We look for a crystal among 13 crystals that contain tin whose band gap is 4.0 eV, within 0.2 eV. The band gap is calculated with PBE0, using the unnamed plane-wave code, for one candidate after the other. Note the two steps: the structures were relaxed with PBE, and the properties were calculated afterwards with a different method. We already have the mean atomic mass for all candidates, as listed below.

| candidate | structure | mean atomic mass (u) |
|---|---|---|
| MgSi2SnO7 | C2 | 28.29 |
| TaAlSn2O6 | P4/mmm | 54.13 |
| HfSnO4 | I4_1/amd | 60.20 |
| Mg2SnO4 | spinel | 33.05 |
| Mg2SiSnO6 | R3 | 29.14 |
| SnPbO3 | cubic perovskite | 74.78 |
| Sn3N4 | P31c | 58.88 |
| SnSiO4 | Cmmm | 35.13 |
| Ce2SiSnO8 | I-4m2 | 46.25 |
| SnC | P6_3mc | 65.36 |
| GeSn5N8 | Pm | 55.59 |
| Sr2TiSnO6 | P4/mmm | 43.78 |
| Ba2TiSnO6 | Pmm2 | 53.72 |

Earlier results for crystals that contain tin show that those with a higher mean atomic mass mostly have a smaller band gap. We use this to guide the choice of the next candidate.

The first candidate is SnSiO4, with a band gap of 4.4 eV.

That is too high. Moving to a higher mean atomic mass, we take Ce2SiSnO8, whose mean atomic mass is 46.25 u. Its result is 3.7 eV.

The linear estimate from the last two results is a mean atomic mass of about 41.48 u. The closest remaining candidate is Sr2TiSnO6, with 43.78 u, and it yields 4.1 eV.

That is close enough to 4.0 eV, and the search among the crystals is complete.